## Selecting from crystals of three elements by density

PET-OMat-S calculations in UPET, one candidate at a time, are used to find which of 9 crystals of three elements has a density of 5.014 g/cm³ to within 0.200 g/cm³. Already available for all candidates is the mean atomic mass:

| candidate | mean atomic mass (u) |
|---|---|
| Ta3P2C (R32) | 103 |
| Al2NiCu (Heusler) | 44 |
| NaGe2N3 (Cmc2_1) | 35 |
| Zr2HfN3 (C2/m) | 67 |
| Si6GeC5 (Pm) | 25 |
| TaNbO5 (I4mm) | 51 |
| TaGaO4 (C2/m) | 52 |
| In2Au3Sb5 (R3m) | 143 |
| Ti2MnIr (P4/mmm) | 86 |

The choice of candidates follows a trend seen earlier for crystals of three elements. Those with a higher mean atomic mass mostly have a higher density. The search starts at TaGaO4, which gives a density of 6.756 g/cm³. Above target. Next is NaGe2N3, with a lower mean atomic mass of 35 u: 4.624 g/cm³. From the last two results on a straight line, the target lies at about 38 u in mean atomic mass. The run on Al2NiCu (44 u) gives 5.844 g/cm³. The search ended without a match. Based on the results so far and the search rule, the wanted crystal should have a mean atomic mass between 35 u and 44 u, but none of the untried candidates falls in that range. The closest result was that of NaGe2N3, at 4.624 g/cm³.